## Searching over the biaxial strain in the (001) plane for a wanted mean nearest-neighbour distance of ZnTe (zinc blende)

Our goal is a mean nearest-neighbour distance of 2.6460 Å for ZnTe (zinc blende), within 0.0008 Å, and the setting we can change is the biaxial strain in the (001) plane. We find it by running Stillinger-Weber calculations in LAMMPS 22 Jul 2025. It helps to know from the start that runs are possible only at -1, -0.5, 0, +0.5 and +1 % and at no setting in between.

We begin at 0 %. This first run gives 2.6418 Å.

Let us use what we know from physics. The current value is too low, and stretching a crystal usually moves its atoms apart. That points us toward +1 %, and the calculation gives 2.6499 Å.

If we draw a straight line through the last two results, it meets the target at roughly +0.52 %. We take the closest available setting, +0.5 %, and get 2.6458 Å.

Because this is within the tolerance, the search is finished after three runs.